## CuCl (zinc blende): finding the right share of Cl replaced by Br for a target lattice parameter a

What share of Cl replaced by Br puts the lattice parameter a of CuCl (zinc blende) at 5.59 Å? Within 0.01 Å is good enough. We try settings one by one with PBEsol in VASP 6.6.1. Runs are possible at 0, 25, 50, 75 and 100 %. That's the full list.

The first run is at 25 %, and it gives 5.37 Å. We're below the target. Which way to move? One run can't say. So we try 0 %, and get 5.30 Å.

Oops, further off than before. We go the other way, to 50 %. It gives 5.44 Å. The value moved toward the target but stopped short. So we try 100 %, further along. It gives 5.59 Å. Close enough to 5.59 Å. We can stop.